A search of crystals that contain platinum for a given transverse speed of sound

Out of 11 crystals that contain platinum, I looked for one with a transverse speed of sound of 1.794 km/s, within 0.030 km/s. Each candidate was calculated in turn using EAM in LAMMPS. Earlier calculations give the volume per atom for every candidate, as shown in the following table.

| candidate | structure | volume per atom (Å³) |
|---|---|---|
| CoPd2Pt | P2/m | 13.844 |
| CoNiPdPt | Pmmm | 12.864 |
| AlPt3 | Cu3Au type | 15.011 |
| FeCoPt | P3m1 | 12.298 |
| TiPt2 | Cmmm | 15.665 |
| CoNi5CuPt | I2_12_12_1 | 11.254 |
| MgPd2Pt5 | I4/mmm | 15.201 |
| Co3Ni7PdPt | Pmmm | 11.589 |
| Fe2Ni6Pd3Pt | Pmm2 | 12.367 |
| Fe2NiPt | P4/mmm | 11.747 |
| Fe6CoNi2Pd2Pt | Cm | 12.237 |

Earlier results for crystals that contain platinum show that those with a larger volume per atom mostly have a lower transverse speed of sound, and this was used to guide the choice of candidates.

For the first candidate, Co3Ni7PdPt, the transverse speed of sound is 2.495 km/s. As this is too high, a crystal with a larger volume per atom was needed, and MgPd2Pt5, at 15.201 Å³, gives 1.810 km/s. The result is within the tolerance of the target, which means this is the crystal being looked for. The search took two runs.